The question is which of 14 crystals of four elements reaches a density of 5.8 g/cm³, give or take 0.2 g/cm³. Each candidate gets its own PBEsol calculation in the unnamed code.

What we do know up front is the mean atomic mass of every candidate:

```
candidate,structure,mean atomic mass (u)
Cr2WTeO12,P4,38
Cs2AuSbCl6,P4/mmm,80
Cu2SiSnP4,I-4,50
Pd3Pt3SiGe2,Pm,120
TiNbAlC,P-3m1,45
Ba2VMnO6,P4/mmm,48
LaNi2SiPb,I4mm,98
YGa2Sb2N5,I-4m2,54
Sc4AlGaN6,C2/m,30
Ti2PtIrSi4,Pm,74
Tl2CuAgTe4,I-4,136
Mg2CdFeO4,P4/mmm,35
NbCo4Ni3Si4,Pm,51
HfTi2CN2,P3m1,52
```

Here's a helpful pattern: among crystals of four elements, the mean atomic mass and the density tend to rise together. A higher mean atomic mass mostly means a higher density.

First up is Mg2CdFeO4: 5.1 g/cm³. Too low. Next is TiNbAlC, whose mean atomic mass is higher at 45 u, and it gives 5.3 g/cm³. Fitting a straight line through the last two results, we'd want a mean atomic mass of roughly 70 u. Ti2PtIrSi4 comes closest among the rest at 74 u. It gives 8.7 g/cm³. Since the result is above the target, we pick Cu2SiSnP4 with its lower mean atomic mass of 50 u. That gives 4.3 g/cm³. From a straight line through the last two results, the target sits at about 58 u in mean atomic mass. Nearest of the remaining candidates is YGa2Sb2N5 (54 u), which gives 5.9 g/cm³. So this is the crystal we were looking for.